The aim is to find the strain along the line at right angles to a shortest lattice vector under uniaxial stress at which the film height of Y2C2IBr (single layer) equals 6.906 Å, within a tolerance of 0.010 Å. The calculations use PBE in CP2K 2026.2. The set of settings at which calculations were possible is limited to -3, -1.5, 0, +1.5 and +3 %.

The search begins at 0 %, where the value obtained is 6.796 Å. The value lies below the target. To establish the direction in which to proceed, a second run is made at -1.5 %, with the result 6.850 Å. On a linear estimate from the last two points, the target should be reached at roughly -3.1 %. At -3 %, the nearest setting available, the calculation gives 6.906 Å. With this result inside the tolerance, the search is complete after three runs.